Among 16 crystals that contain titanium, one with a formation energy of −2.57 eV/atom to within 0.10 eV/atom is sought. Candidates are calculated one after another, using PBEsol in GPAW. The mean nearest-neighbour distance of each candidate is known from earlier calculations and is listed below.

| candidate | structure | mean nearest-neighbour distance (Å) |
|---|---|---|
| TiZn2Co | Heusler | 2.552 |
| Ti3NbAl4 | P4/mmm | 2.795 |
| Hf2TiV2N5 | Immm | 2.107 |
| TiSiAs2O | Cm | 2.007 |
| Ti2W3Si4 | C2/m | 2.563 |
| TiTaNbSi3 | I4mm | 2.525 |
| HfTi2GeO8 | I-4m2 | 1.833 |
| ZrTiSn2O6 | I4mm | 1.996 |
| TiTaAl10 | P312 | 2.785 |
| Ti3PdSi4 | Pm | 2.462 |
| Rb4TiPtF12 | P-3m1 | 2.145 |
| ZrTiPb2O6 | R3m | 2.050 |
| TiCdSb2 | R3m | 2.742 |
| Ti3Ni | Cu3Au type | 2.746 |
| TiMo5 | P2/m | 2.683 |
| BaSrTi2O6 | Fm-3m | 2.135 |

Earlier results for crystals that contain titanium show that those with a larger mean nearest-neighbour distance mostly have a higher formation energy. This guides the choice of candidates.

The search begins with Hf2TiV2N5, which gives −1.53 eV/atom. As the result lies above the target, HfTi2GeO8 is chosen next for its smaller mean nearest-neighbour distance of 1.833 Å. It yields −2.57 eV/atom. The value is within the tolerance of the target, so this is the crystal that was looked for, and two runs were needed.